For ZnS (wurtzite), we search for the uniaxial strain along y that gives a volume per atom of 19.33 Å³ within 0.08 Å³. The calculations use PBE in the unnamed plane-wave code. Calculations are possible at -4.07, -0.68, 0, +0.7, +0.88 and +3.33 % and at no intermediate or further settings.

Our first run uses -0.68 % and returns 20.05 Å³. So far the result is too high, and stretching a crystal usually gives it more volume. The search therefore continues with -4.07 % and obtains 19.36 Å³. The result meets the target within the tolerance, and the search stops after two runs.